# Searching crystals of space group Fm-3m for a target volume per atom

We search 13 crystals of space group Fm-3m for a volume per atom of 26.65 Å³, with a tolerance of 1.00 Å³. Candidates are calculated one by one using PBE in VASP.

The mean atomic mass of every candidate is already known and is listed below.

| candidate | mean atomic mass (u) |
|---|---|
| In2GeO6 | 44.3 |
| SnSe3 | 88.9 |
| In3P | 93.9 |
| HgS3 | 74.2 |
| HoO3 | 53.2 |
| Ti2OsC6 | 39.8 |
| Nb3Ag | 96.6 |
| HfSiO4 | 45.1 |
| HgSb3 | 141.5 |
| Pd3Pt | 128.6 |
| Na6Hf | 45.2 |
| Ca2BeCl6 | 33.5 |
| HfBi2I6 | 150.9 |

Among crystals of space group Fm-3m, a higher mean atomic mass has mostly gone with a larger volume per atom in earlier results. The search uses this to choose candidates.

The first candidate is Ca2BeCl6. Its volume per atom comes out as 21.19 Å³. Since the value is below the target, the next choice is HoO3, whose mean atomic mass is higher at 53.2 u. The result is 10.56 Å³. HoO3 went the wrong way relative to the target. The mean atomic mass does not tell the whole story, so the search continues. We need a higher value and therefore a higher mean atomic mass. The next candidate, Pd3Pt (128.6 u), yields 15.49 Å³. The value is too low. HfBi2I6, with a higher mean atomic mass of 150.9 u, comes next and gives 41.17 Å³. A straight line through the last two results puts the target at a mean atomic mass of about 138.3 u. Of those left, HgSb3 comes nearest (141.5 u), and it gives 26.98 Å³. The search ends with this crystal, which meets the target after five runs.